The search covers 11 crystals that contain oxygen. The goal is a mean nearest-neighbour distance within 0.02 Å of 2.30 Å, computed with PBE+U+D3(BJ)-ATM in the unnamed plane-wave code for one candidate after another.

Known values of mean atomic mass for all candidates:

| candidate | mean atomic mass (u) |
|---|---|
| V2O5 (Pmmn) | 26 |
| ZrTiO4 (Pnc2) | 34 |
| BaSc2SnO6 (R32) | 44 |
| ZrHfO4 (Pnc2) | 56 |
| HfTiSiSnO8 (I-4m2) | 42 |
| Ce3HfO8 (P4/mmm) | 61 |
| Ce3ZrO8 (P4/mmm) | 53 |
| MgZnO2 (R-3m) | 30 |
| BaSc2TiO6 (R32) | 37 |
| BaSc2ZrO6 (R32) | 41 |
| ZnSn3O4 (I4mm) | 61 |

In earlier results on crystals that contain oxygen, the mean nearest-neighbour distance was mostly larger for those with a higher mean atomic mass. This trend guides the choice.

For BaSc2TiO6, the first candidate, the calculated mean nearest-neighbour distance is 1.98 Å. This is too low, so the next candidate has a higher mean atomic mass: Ce3HfO8, at 61 u. It gives 2.30 Å. With this result, the crystal fits the target of 2.30 Å, and no further candidates are needed. The search took two runs.